### Tuning the biaxial strain in the (100) plane to reach a chosen mean nearest-neighbour distance in ZrAg (P4/nmm)

The goal is a mean nearest-neighbour distance of 2.9058 Å for ZrAg (P4/nmm), within 0.0004 Å. We look for the biaxial strain in the (100) plane that gives it. The runs use r2SCAN in VASP. Nothing between the listed points is computed. The available settings are -1.5, -1, -0.5 and 0 %.

The first run is at -1 %. It gives 2.9028 Å.

The value came out too low. What we know is that stretching a crystal usually moves its atoms apart. So 0 % is the sensible next step. It gives 2.9087 Å.

The last two runs define a straight line. That line reaches the target around -0.49 %. So we go to -0.5 %, which gives 2.9056 Å.

This meets the target 2.9058 Å within the tolerance. No more runs are needed.